The film height of HfSnSe2S2 (single layer) and the strain along the line at right angles to a shortest lattice vector under uniaxial stress needed to reach a given value

The question for HfSnSe2S2 (single layer) is this: at which strain along the line at right angles to a shortest lattice vector under uniaxial stress does its film height come to 3.015 Å, within 0.004 Å? Calculations with MACE-MPA-0 in MACE will tell us. In answering this, we are restricted to the settings at which a run can be made, namely -3, -1.5, 0, +1.5 and +3 %.

At 0 %, the first calculation gives a value of 3.027 Å. That lies above the target. With only one run we do not yet know which way to move, so we add a run at +3 %, which yields 2.982 Å. By a linear estimate from the last two runs, the target should lie at about +0.8 %. The run at +1.5 %, the nearest setting available, gives 3.005 Å. Between the neighbouring settings 0 % and +1.5 % the result passes through the target of 3.015 Å, but neither of them lands within the tolerance. The best we can offer is +1.5 %, at 3.005 Å. A straight line through the two results suggests that the target corresponds to roughly +0.8 %.